Here's the question. At what strain along [100] under uniaxial stress does the volume per atom of Sn (I4_1/amd) reach 27.022 Å³, within 0.010 Å³? We answer it with HSE12s calculations in the unnamed code. The choices are -3.6, -2.4, -1.2 and 0 %. Those are the only settings we can run.

First run: −1.2 %. Result: 27.190 Å³. Our value is too high. Because stretching a crystal usually gives it more volume, the next step is −2.4 %. It gives 27.047 Å³. Still short of the target. We go further, to −3.6 %. There it's 27.015 Å³. That is within the tolerance. We stop here. Between the runs, an interpolation puts exactly 27.022 Å³ near −3.34 %.

The table below lists every run so far, in order.

| strain (%) | volume per atom (Å³) |
|---|---|
| −1.2 | 27.190 |
| −2.4 | 27.047 |
| −3.6 | 27.015 |